The aim is to find which of 12 crystals of space group Pmm2 has a transverse speed of sound of 2.82 km/s within 0.04 km/s. Calculations with PET-OMat-S in UPET treat the candidates one after the other.

Earlier calculations provide the mean nearest-neighbour distance of each candidate, listed in the following table.

| candidate | mean nearest-neighbour distance (Å) |
|---|---|
| Cu12Sn3Sb | 2.62 |
| Co3Ni2Pt3 | 2.57 |
| Mn2FeNi4Pt | 2.53 |
| TiMnZnPb | 2.72 |
| In2Ni6BiSb | 2.53 |
| NbFePb2O6 | 2.01 |
| Mn2Co2Ni3Pd | 2.50 |
| TiAlNi6 | 2.50 |
| CoCuPdSn | 2.70 |
| NiCuPdSn | 2.69 |
| NiCu2Ag | 2.56 |
| Fe2Ni4PdPt | 2.54 |

The choice of candidates follows a trend seen in earlier results for crystals of space group Pmm2. In these, a larger mean nearest-neighbour distance usually comes with a lower transverse speed of sound. The first candidate is TiMnZnPb, whose transverse speed of sound comes out at 1.72 km/s. The result lies below the target, which points to Mn2Co2Ni3Pd with its smaller mean nearest-neighbour distance of 2.50 Å. It yields 2.84 km/s. This crystal is therefore the one we look for, and the search ends.